One at a time, 15 crystals that contain nickel are calculated with PET-OMAD-S in UPET until one reaches a c-axis thermal expansion coefficient at 300 K of 23.6 ×10⁻⁶/K, within 0.6 ×10⁻⁶/K. The bulk modulus of every candidate is known from earlier calculations:

| candidate | structure | bulk modulus (GPa) |
|---|---|---|
| AlNiCu | P3m1 | 143 |
| TaNi3 | I4/mmm | 225 |
| NiIrRu2 | P-6m2 | 303 |
| NiAs | NiAs type | 143 |
| AlNi | R-3m | 137 |
| Ni3Pb2Se2 | R-3m | 62 |
| NiRu2Mo | P-6m2 | 274 |
| InNi | P6/mmm | 116 |
| Al3Ni2 | P-3m1 | 132 |
| NiCu | R-3m | 190 |
| NiTe | NiAs type | 108 |
| NiRu3 | P-6m2 | 290 |
| Al3Ni | P-6m2 | 108 |
| Ni3Pb2S2 | R-3m | 66 |
| NiCuSb2 | P-3m1 | 96 |

Earlier results for crystals that contain nickel show that a higher bulk modulus mostly goes with a smaller c-axis thermal expansion coefficient at 300 K. This guides the choice.

The search starts with NiCu, which gives 13.9 ×10⁻⁶/K. The value falls short of the target, which points to a lower bulk modulus. Al3Ni2, with 132 GPa, gives 9.4 ×10⁻⁶/K. Contrary to the rule, the result for Al3Ni2 is further from the target. Other factors besides the bulk modulus play a part, and the search proceeds. Since the result lies below the target, Ni3Pb2S2 comes next, with a lower bulk modulus of 66 GPa. Its value is 56.9 ×10⁻⁶/K. Too high, so the search moves to a higher bulk modulus and takes InNi (116 GPa), which yields 22.8 ×10⁻⁶/K. This is too low, so the next candidate has a lower bulk modulus: NiTe, at 108 GPa. It gives 23.9 ×10⁻⁶/K. That matches the target of 23.6 ×10⁻⁶/K, so this is the crystal sought. The search ends after five runs.